Among 11 point defects in crystals that contain sulfur I want to find one with a substitution energy of 0.87 eV, within 0.20 eV. The substitution energy is computed with optB88-vdW in CP2K 2026.2 for one candidate after another. For each candidate the distance to the site's neighbours is already available from earlier calculations. I list them here.

| candidate | crystal structure | defect | mean distance to neighbours (Å) |
|---|---|---|---|
| Hf2SeS3 | P3m1 | In-doped, cell of 24 atoms | 2.6427 |
| Hf2TeSe2S | P3m1 | Sb-doped, cell of 24 atoms | 2.9583 |
| TiS2 | I4_1/amd | Sb-doped, cell of 24 atoms | 2.6254 |
| WTeS | P-3m1 | As-doped, −2.25% biaxial strain in the (0001) plane, cell of 24 atoms | 2.5813 |
| K2SnAs2S6 | P-3 | Cd-doped, cell of 33 atoms | 2.5897 |
| TaWS4 | P-6m2 | Nb-doped, cell of 24 atoms | 2.4851 |
| HfWTe3S | P3m1 | Ta-doped, cell of 24 atoms | 2.5259 |
| HfSnS4 | P2/m | Sc-doped, +1.5% biaxial strain in the (100) plane, cell of 24 atoms | 2.5890 |
| Hf3Se5S | – | As-doped, sheet, cell of 36 atoms | 2.6450 |
| PtSnS4 | P-3m1 | Bi-doped, +2% biaxial strain in the (0001) plane, cell of 24 atoms | 2.7321 |
| NbWTe2S2 | P-6m2 | In-doped, cell of 24 atoms | 2.6745 |

Earlier results for point defects in crystals that contain sulfur show that those with a larger distance to the site's neighbours mostly have a higher substitution energy. I use this to guide my choice.

1. My first choice is Sc-doped HfSnS4, with a result of 0.37 eV.
2. Too low, then. I move to Sb-doped TiS2, whose distance to the site's neighbours is larger at 2.6254 Å, and get 4.36 eV.
3. A straight line through the last two results puts the target at a distance to the site's neighbours of about 2.5936 Å. Of the crystals left, Cd-doped K2SnAs2S6 comes nearest, at 2.5897 Å, and it gives 1.00 eV.

That meets the target 0.87 eV within the tolerance, so the search ends with this crystal.